We search for the biaxial strain in the (0001) plane that brings the mean nearest-neighbour distance of GaBPN (P-6m2) to 1.865 Å ± 0.002 Å, using PBE+D3(BJ) in VASP 6.6.1. Calculations are available only at -1, -0.5, 0, +0.5 and +1 %.

A first calculation at 0 % returns 1.848 Å. The value so far is too low. Since stretching a crystal usually moves its atoms apart, the next run uses +0.5 %, which gives 1.857 Å. A straight line through the last two results puts the target near +0.94 %. We run the nearest available setting, +1 %, and get 1.866 Å. This meets the target within the tolerance, which ends the search.

The table gives every run in the order of execution.

```
strain (%)  mean nearest-neighbour distance (Å)
0                                         1.848
0.5                                       1.857
1                                         1.866
```